The aim is to find the pressure at which Zr2HfTaSi4 (Pmmm) has a lattice parameter c of 7.5826 Å, to within 0.0010 Å. Each trial setting is calculated with PBEsol using VASP 6.6.1. Runs are available at 0, 1.5, 3 and 4.5 GPa and at no other settings.

The search opens with a run at 0 GPa, which gives 7.5941 Å.

The value obtained so far is too high. Since pressure usually shortens the lattice parameters, the next run uses 3 GPa, which gives 7.5824 Å.

This is within the tolerance, so the search is complete.